### Which of the crystals that contain cadmium had the wanted band gap

The goal was to find, among 12 crystals that contain cadmium, a crystal with a band gap of 0.307 eV, give or take 0.060 eV. Candidates were calculated one by one with PBE in VASP 6.6.1.

Previous calculations supplied the starting point, namely the formation energy of each candidate, listed here.

```json
[
  {"candidate": "ZnCdSe2 (Pmc2_1)", "formation energy (eV/atom)": -0.6525},
  {"candidate": "Cd3Ni2Pt2Sn3 (Pm)", "formation energy (eV/atom)": -0.2466},
  {"candidate": "MgZnCd2Se2S2 (Fmm2)", "formation energy (eV/atom)": -0.8206},
  {"candidate": "CdHgSn3Se5 (Cm)", "formation energy (eV/atom)": -0.3624},
  {"candidate": "MgZnCd2S2O2 (Amm2)", "formation energy (eV/atom)": -1.1695},
  {"candidate": "ZnCdTeSe (I2_12_12_1)", "formation energy (eV/atom)": -0.5423},
  {"candidate": "Cd3HgPd3Sn (Pm)", "formation energy (eV/atom)": -0.2484},
  {"candidate": "Cd2As2O7 (C2/m)", "formation energy (eV/atom)": -1.2283},
  {"candidate": "Cd4Te3Se (R3m)", "formation energy (eV/atom)": -0.4869},
  {"candidate": "Rb2CdSe2O6 (R-3m)", "formation energy (eV/atom)": -1.2850},
  {"candidate": "Cd2HgO3 (Cm)", "formation energy (eV/atom)": -0.7353},
  {"candidate": "CdPbSeS (Cm)", "formation energy (eV/atom)": -0.5017}
]
```

For crystals that contain cadmium, earlier results suggested that a higher formation energy usually meant a smaller band gap, so the search followed that lead.

The first candidate was ZnCdSe2, with a band gap of 0.737 eV. Too high, and the search moved to a higher formation energy, choosing CdPbSeS (-0.5017 eV/atom), which gave 1.275 eV. Contrary to the rule of thumb, CdPbSeS took the value further from the target. The formation energy alone did not decide the outcome, and the search continued. Since the value was above the target, Cd3Ni2Pt2Sn3 was tried next, with a higher formation energy of -0.2466 eV/atom. The result was 0.000 eV. Joining the last two results with a straight line suggested a formation energy near -0.3080 eV/atom. CdHgSn3Se5, at -0.3624 eV/atom, was the nearest remaining choice and gave 0.000 eV. Since the value was below the target, Cd4Te3Se was tried next, with a lower formation energy of -0.4869 eV/atom. The result was 0.287 eV. This crystal met the target, and the search ended there.